Which of the 11 crystals that contain oxygen reaches a band gap of 6.0 eV, within 0.1 eV? To answer this, MS2 calculations in GPAW are run for one candidate at a time. Before these calculations, all structures were relaxed with PBEsol.

Each candidate's mean atomic mass, known beforehand, appears in the table below.

```
candidate                  mean atomic mass (u)
Au2O3 (Fdd2)                              88.39
Al6WO12 (R-3)                             28.30
PbGeO3 (cubic perovskite)                 65.57
LiTa2AgO6 (R3)                            57.27
TaNbO5 (Pm)                               50.55
AlGaO3 (R-3)                              28.94
SiO2 (P4_12_12)                           20.03
AlCoO3 (R-3)                              26.78
Si2GeSnO8 (Pmmm)                          31.29
Li2MnSiO4 (I-42m)                         20.11
RbLuO2 (R-3m)                             73.11
```

Among crystals that contain oxygen, a higher mean atomic mass has mostly gone with a smaller band gap in earlier results. The choice of candidates follows this trend.

1. First in line is TaNbO5, whose band gap is 2.1 eV.
2. This is too low, so a crystal with a lower mean atomic mass is next: SiO2, with 20.03 u. It gives 6.0 eV.

Here the search stops, since this crystal meets the target within the tolerance.